Which of 10 crystals of two elements has a minimum direct gap of 1.6 eV, within 0.1 eV? We calculate the minimum direct gap for one candidate at a time, with PBEsol in FLEUR. The structures themselves were relaxed with LDA, not with the method used for the values. Here are the candidates with their known mean atomic mass:

| candidate | mean atomic mass (u) |
|---|---|
| TiO2 (rutile) | 27 |
| GeO2 (P4_2/mnm) | 35 |
| BN (zinc blende) | 12 |
| AlSb (wurtzite) | 74 |
| ZnS (zinc blende) | 49 |
| WO3 (ReO3 type) | 58 |
| ZnO (wurtzite) | 41 |
| SnO2 (rutile) | 50 |
| GeO2 (rutile) | 35 |
| AlN (Pa-3) | 20 |

Earlier results for crystals of two elements show that those with a higher mean atomic mass mostly have a smaller minimum direct gap. We use this to guide the choice.

Candidate one is AlSb, and its minimum direct gap is 1.0 eV. That is too low, so the next crystal should have a lower mean atomic mass: WO3, with 58 u. It gives 1.6 eV. This is the crystal we were looking for.